### Finding the biaxial strain in the (001) plane that gives Ti3TaSi4 (Pmmm) a chosen volume per atom

At what biaxial strain in the (001) plane does Ti3TaSi4 (Pmmm) reach a volume per atom of 14.97 Å³, to within 0.02 Å³? Calculations with PBE in CP2K 2026.2 answer this. The runs are restricted to -0.8, 0, +0.8 and +1.6 %. No other settings can be used.

The search begins with a run at +1.6 %, giving 15.21 Å³.

The value so far is too high. Since stretching a crystal usually gives it more volume, the next run moves to +0.8 %, which gives 15.09 Å³.

Drawing a straight line through the last two results puts the target at roughly 0.00 %. We therefore run at 0 %, the closest setting available, and get 14.97 Å³.

This meets the target of 14.97 Å³ within the tolerance, so no further runs are needed.